Setting the in-plane stress of Sc2NbVAl4Sb4 (C222) by varying the biaxial strain in the (010) plane

The in-plane stress of Sc2NbVAl4Sb4 (C222) depends on the biaxial strain in the (010) plane. Runs with PBEsol in VASP 6.6.1 are used to find where it comes to 3.1 GPa, within 0.3 GPa. Runs can only be done at -1.6, -0.8, +0.8 and +1.6 %. Nothing in between is available.

Starting at -1.6 %, the calculation returns -3.8 GPa. So far the result is too low. It is known that more stretching needs more tensile stress. This points to -0.8 % as the next setting, and it gives -1.8 GPa. From a linear estimate through the last two points, the target lies near +1.16 %. The closest available setting, +0.8 %, yields 1.6 GPa. Joining the last two results by a straight line gives about +1.51 % for the target. At +1.6 %, the nearest setting, the result is 3.1 GPa. The target of 3.1 GPa is met within the tolerance, and the search finishes after four runs.